# Finding the biaxial strain in the (100) plane that gives Al3InP4 (Amm2) a target volume per atom

To find the biaxial strain in the (100) plane that brings the volume per atom of Al3InP4 (Amm2) to 21.076 Å³ (within 0.060 Å³), I ran a series of PBEsol calculations in GPAW 26.7.0. I can only run the calculations at -2, -1, 0, +1 and +2 %, so the answer has to come from one of those settings.

First I tried +1 %. That gives 21.909 Å³.
The current value is too high. I went to -1 % because stretching a crystal usually gives it more volume, and that run returned 21.341 Å³.
The straight line through the last two results hits the target around -1.9 %. The closest setting is -2 %, and that gives 21.072 Å³.
That falls inside the tolerance, and the search took three runs in total.